## Selection by Fermi velocity from crystals that contain molybdenum

This entry searches 13 crystals that contain molybdenum for a Fermi velocity of 3.95 ×10⁵ m/s within 0.20 ×10⁵ m/s, calculating one candidate at a time by LDA in GPAW. Before these calculations I relaxed the crystal structures with a different method, PBEsol. For every candidate I already have the mean atomic mass, as the following table shows.

\begin{tabular}{lrr}
\hline
candidate & structure & mean atomic mass (u) \\
\hline
WMo3 & P2/m & 118 \\
Pt2Mo & Immm & 162 \\
TiMo3 & Cmmm & 84 \\
NiMo2 & fluorite & 84 \\
MoN & NiAs type & 55 \\
CoNiMo & P3m1 & 71 \\
CoMoSi & half-Heusler & 61 \\
Ni2Mo & Immm & 71 \\
NiWMo & P3m1 & 113 \\
TaW2Mo & F-43m & 161 \\
AgMo & WC type & 102 \\
TiMoN2 & P3m1 & 43 \\
WMoN2 & Pmm2 & 77 \\
\hline
\end{tabular}

The choice is guided by a trend seen earlier for crystals that contain molybdenum. Where the mean atomic mass is higher, the Fermi velocity is mostly higher as well.

A first calculation, for TaW2Mo, gives a Fermi velocity of 7.66 ×10⁵ m/s. Since the result lies above the target, I choose a candidate with a lower mean atomic mass. It is TiMo3 (84 u), and the result is 4.54 ×10⁵ m/s. To bring the value down I take Ni2Mo, whose mean atomic mass of 71 u is lower. It yields 3.89 ×10⁵ m/s. The search is complete after three runs, since this is the crystal sought.